I ran LDA in VASP 6.6.1 to find the biaxial strain in the (001) plane at which ZnS (zinc blende) reaches a density of 4.276 g/cm³. The tolerance was 0.007 g/cm³. The runs are limited to -2, -1, 0, +1 and +2 %.

I started at 0 %. That gives 4.335 g/cm³. The current value is too high. The relevant fact here is that stretching a crystal usually lowers its density. Following it, the next setting is +2 %. That run gives 4.273 g/cm³. That result meets the target within the tolerance. No further runs are needed. An interpolation between the runs places exactly 4.276 g/cm³ near +1.90 %.